Of 12 sheets that contain chromium, I want the one whose maximum atomic spin moment is 3.918 μB, within 0.020 μB. Calculations with PBE in VASP are done for one candidate at a time.

For each candidate, the table below lists the mean nearest-neighbour distance from earlier calculations.

```
candidate	mean nearest-neighbour distance (Å)
CrSBr	2.432
CrTe2	2.703
Cr2GePbI2	2.789
Cr2ICl5	2.403
CrBr3	2.519
CrMoGe2Te6	2.626
CrI2Cl	2.556
CrMoGe2Se6	2.450
CrSe2	2.491
CrReO6	1.767
TiCrSeS2	2.414
CrMoGe2S6	2.316
```

The choice is guided by earlier results for sheets that contain chromium. In these, crystals with a larger mean nearest-neighbour distance mostly also have a larger maximum atomic spin moment.

Starting with TiCrSeS2, the maximum atomic spin moment is 2.988 μB. Since the value is too low, a larger mean nearest-neighbour distance is needed. CrTe2 has 2.703 Å and gives 2.718 μB. The result for CrTe2 goes against the guide, so mean nearest-neighbour distance cannot be the only factor. The search continues from here. Since the value is too low, a larger mean nearest-neighbour distance is needed. Cr2GePbI2 has 2.789 Å and gives 3.922 μB. With this, the crystal that meets the target of 3.918 μB is found, and the search ends.